Worked example: choosing from crystals of space group Amm2 by longitudinal speed of sound

The task is to find, among 10 crystals of space group Amm2, a crystal whose longitudinal speed of sound is 7.354 km/s within 0.100 km/s. Each candidate is calculated in turn with PBEsol, using VASP.

For each candidate the volume per atom has been calculated before, and the values are listed in the table.

```
candidate     volume per atom (Å³)
Al2In2SbAs2P                26.238
La2InSi                     28.161
IrWO5                       13.050
GaIn3Sb4                    33.116
B4BiP3                      13.476
Mg3CdO4                     13.509
Ta2NbN3                     10.653
AlB3N4                       7.019
Zn4Te3Se                    26.529
Ni2Pd3PtSi3                 12.977
```

Earlier results for crystals of space group Amm2 show that those with a larger volume per atom mostly have a lower longitudinal speed of sound. We use this to guide the choice. We begin with GaIn3Sb4, and its longitudinal speed of sound is found to be 3.594 km/s. That is too low, so we turn to a crystal with a smaller volume per atom: Al2In2SbAs2P, whose volume per atom is 26.238 Å³. It gives 4.673 km/s. From a linear estimate, a volume per atom of about 9.148 Å³ should hit the target. Of the remaining crystals, Ta2NbN3 is closest at 10.653 Å³, and its result is 7.292 km/s. That matches the target of 7.354 km/s, so this crystal is the one sought.